## Crystals that contain silver: screening by mean nearest-neighbour distance

Target mean nearest-neighbour distance: 2.6700 Å, within 0.0200 Å. Candidates: 10 crystals that contain silver. Calculated one by one, PET-OMAD-S, UPET 0.3.1. Mean atomic mass for all candidates, known beforehand:

```
candidate        structure  mean atomic mass (u)
LiLu4CuAg2S8            Cm                  77.7
Ag2SnPbO4            P-6m2                  75.7
TiAlAgRu             F-43m                  70.9
CsRbAgBiBr6           P4mm                 101.5
Ag2Se         antifluorite                  98.2
MgAg2                 C2/m                  80.0
Ag2AuSn3              Fmm2                 128.1
LiTa2AgS6             Cmmm                  66.9
NaNbAg2Te4           I-42m                 105.3
Rb5AgTe3             P-62m                 102.0
```

For crystals that contain silver, a higher mean atomic mass mostly goes with a larger mean nearest-neighbour distance. That is from earlier results. We use it to pick the next candidate.

First candidate: CsRbAgBiBr6. Mean nearest-neighbour distance: 2.9575 Å. The value is too high. With a lower mean atomic mass of 80.0 u, MgAg2 is next and gives 2.8297 Å. Too high. Next comes TiAlAgRu, whose mean atomic mass is lower at 70.9 u. Its result is 2.6734 Å. This is the one. We stop here.